# Selection of a crystal with a given band gap from crystals of three elements

Which of 11 crystals of three elements has a band gap of 3.423 eV, within 0.100 eV? The band gap is calculated with optB86b-vdW+U in VASP, one candidate at a time. All crystal structures had first been relaxed with PBEsol before the values were calculated.

Known values of the mean atomic mass are given for all candidates in the following table.

```
candidate         structure  mean atomic mass (u)
Hg5SeS4               I-4m2                 121.0
HfTa2O6               P-3m1                  70.7
BaSnO3     cubic perovskite                  60.8
TaNbO5               P2_1/m                  50.6
Fe2SeO                 Cmmm                  51.7
BaRuO3     cubic perovskite                  57.3
MnAl2O4              spinel                  24.7
BaZrO3     cubic perovskite                  55.3
TaVO5                P4/nmm                  44.6
ZnCr2O4              spinel                  33.3
BaTiO3                 Amm2                  46.6
```

For crystals of three elements, a smaller band gap has mostly been found together with a higher mean atomic mass in earlier results, and candidates are chosen on this basis.

1. For TaNbO5, the first candidate, a band gap of 1.948 eV is calculated.
2. Too low a value calls for a lower mean atomic mass, and ZnCr2O4, with 33.3 u, is calculated next, yielding 2.801 eV.
3. As the value lies below the target, MnAl2O4 is selected, having a lower mean atomic mass of 24.7 u. It gives 3.475 eV.

This crystal is accordingly taken as the one that was looked for, and no further crystals are examined.